At which strain along [001] under uniaxial stress does the Fermi velocity of ReO3 (ReO3 type) come to 8.560 ×10⁵ m/s, to within 0.010 ×10⁵ m/s? Calculations with LDA in FLEUR are used to answer this. The calculations start from structures that had already been relaxed at the PBEsol level. Calculations are available only at the following settings: -1, 0, +1 and +2 %.

A first calculation at 0 % returns 8.646 ×10⁵ m/s. The value is too high, and one run alone does not indicate how the setting should change. A second calculation at +2 % yields 8.476 ×10⁵ m/s.

A straight line through the last two runs reaches the target at about +1.0 %. The nearest available setting is +1 %, which gives 8.566 ×10⁵ m/s. This is close enough to the target of 8.560 ×10⁵ m/s to satisfy the tolerance. The search therefore ends, having required three runs.